## Locating a chosen formation energy among crystals that contain cobalt

This section searches 16 crystals that contain cobalt for a crystal with a formation energy of −1.511 eV/atom, to within 0.030 eV/atom. Each candidate in turn is calculated in Quantum ESPRESSO 7.5 with PBEsol.

For every candidate the mean atomic mass is known in advance. The values are given below.

| candidate | structure | mean atomic mass (u) |
|---|---|---|
| Co4Ni3Cu | P-4m2 | 59.4 |
| CoAgSi2 | Pmn2_1 | 55.7 |
| Co3Pt2Re3 | P-6m2 | 140.7 |
| CoNiSi2 | Pmn2_1 | 43.4 |
| CoNiRu | Cm | 72.9 |
| AlCoRu | Cmcm | 62.3 |
| CoNi2Cu | P3m1 | 60.0 |
| CoCuSbAs | P3m1 | 79.8 |
| CoIrRu2Si8 | R3m | 56.5 |
| MnFe2Co | Immm | 56.4 |
| Li2FeCoO4 | I-4m2 | 24.1 |
| CoNi5Pd2Si8 | Pm | 49.4 |
| CoCuRu | P3m1 | 74.5 |
| FeCo2Ni | P-6m2 | 58.1 |
| Fe4Co4CO | Pmmm | 48.7 |
| FeCo2Ni4Ag | Pmm2 | 64.5 |

In the search that follows, one guide is the trend seen earlier for crystals that contain cobalt: where the mean atomic mass is higher, the formation energy is mostly higher as well. The search starts with MnFe2Co. Its formation energy is 0.048 eV/atom. Since the value exceeds the target, the search moves to Li2FeCoO4, whose mean atomic mass of 24.1 u is lower. Its result is −1.530 eV/atom. This crystal is the one sought, and the search ends after two runs.